Here it is shown how the strain along [001] under uniaxial stress can be found at which the band gap of AlAs (zinc blende) equals 2.01 eV to within 0.01 eV. Each run is a calculation with LAK in VASP. Calculations can be run only at the following settings: 0, +1.5, +3 and +4.5 %.

A value of 2.19 eV is found in the first run, which is made at 0 %.

The search was started at an extreme setting, and the result came out too high. Only one direction is left open. With +3 %, the next run yields 2.07 eV.

If a straight line is drawn through the last two results, the target is reached at about +4.5 %. The run is made at the nearest available setting, +4.5 %, and gives 2.01 eV.

The difference from the target, 2.01 eV, is now within the tolerance, so the search can be ended.